Which of these 12 crystals of space group P4/nmm has a density of 9.954 g/cm³, within 0.500 g/cm³? The density is calculated for one candidate at a time with SCAN in VASP. The candidates and their known mean atomic mass are as follows.

| candidate | mean atomic mass (u) |
|---|---|
| TaPt | 188.0 |
| PtRh | 149.0 |
| BaClF | 63.9 |
| MgAu | 110.6 |
| TiVC | 36.9 |
| TiGa | 58.8 |
| TiMo2N | 63.4 |
| ZrTaSi | 100.1 |
| TiAu | 122.4 |
| TiTaSi | 85.6 |
| CaClF | 31.5 |
| TiTa | 114.4 |

For crystals of space group P4/nmm, the mean atomic mass and the density have mostly risen together in earlier results. So we pick candidates with that in mind.

We start with BaClF and get 4.586 g/cm³. Since the result is too low, we turn to TiTa, which has a higher mean atomic mass (114.4 u). It gives 11.000 g/cm³. By a linear estimate, the target needs a mean atomic mass of about 106.2 u. Among the remaining crystals, MgAu is closest at 110.6 u. Its result is 10.253 g/cm³. That matches 9.954 g/cm³ within the tolerance, so this is our crystal.